### Which of the crystals of space group P3m1 that contain sulfur has the wanted density?

We looked for a crystal among 10 crystals of space group P3m1 that contain sulfur whose density is 4.65 g/cm³, with a tolerance of 0.09 g/cm³. Each candidate was calculated in turn with MACE-MPA-0 in MACE 0.3.16.

The known mean atomic mass values of the candidates are these:

```
candidate      mean atomic mass (u)
Zn2Cd2SeS3                    66.34
Zn8TeSe3S4                    63.49
Zn4Hg4TeSe3S4                 97.29
ZnHg2Te2S                    125.64
Zn8TeS7                       54.69
Zn2BeSeS2                     47.14
MnCdS2                        57.87
Cd6TeSe2S3                    88.02
ZnBeS2                        34.63
Cd2PbSeS2                     95.85
```

Previous results for crystals of space group P3m1 that contain sulfur suggest that the mean atomic mass and the density tend to rise together: a higher mean atomic mass mostly means a higher density. We let this guide our choice. The first candidate is Cd6TeSe2S3, and its density comes out as 5.00 g/cm³. Since this is too high, the next candidate should have a lower mean atomic mass. We chose Zn2Cd2SeS3 (66.34 u) and got 4.58 g/cm³. So this is the crystal we were looking for.